Goal: a density of states near the Fermi level of 0.858 states/eV per atom (within 0.010 states/eV per atom) for NbW (Cmmm), reached by changing the thickness of a film with (010) faces. Calculations were done with PBE in GPAW. Runs were only possible at 4.6, 6.8, 9.1 and 11.4 Å.

At 9.1 Å, the first calculation gave 0.889 states/eV per atom.

Because the value was too high and one run gave no direction, we made a second run at 6.8 Å. It came out at 1.028 states/eV per atom.

Wrong direction. We switched to the other side with a run at 11.4 Å, which gave 0.857 states/eV per atom.

It lay within the tolerance, and the search stopped there.